**Searching crystals that contain nickel for a chosen density**

The aim was to find, among 13 crystals that contain nickel, one whose density is 11.46 g/cm³ to within 0.20 g/cm³, calculating candidates one after another with PBEsol in VASP. For each candidate the mean atomic mass was known beforehand, as the table shows.

```
candidate	mean atomic mass (u)
Ni2PtSn (Heusler)	107.8
CoNiMoSi6 (P3m1)	42.5
Al2Ni (I4/mcm)	37.6
Al3NiCuRu (P4mm)	50.7
VCoNiSi3 (R3m)	42.1
Zr4In2FeCo2Ni (Amm2)	82.7
Ni3AuSn2 (P6/mmm)	101.7
Ni6Pd (Immm)	65.5
Mn9Ni2Pt (P4/mmm)	67.2
Ni2SeS (R-3m)	57.1
Ni3Ru5 (Im-3m)	85.2
La2AlGa3Ni2 (Amm2)	78.9
NiRuSiGe (P2_1)	65.1
```

Earlier results for crystals that contain nickel show that those with a higher mean atomic mass mostly have a higher density, which guides the choice among these candidates.

We started with Al3NiCuRu, which gives 6.65 g/cm³. As this falls short of the target, we moved to Ni3Ru5, a crystal with a higher mean atomic mass (85.2 u), which gives 11.34 g/cm³. This lies within the tolerance around the target of 11.46 g/cm³, so this crystal is the one sought, found after two runs.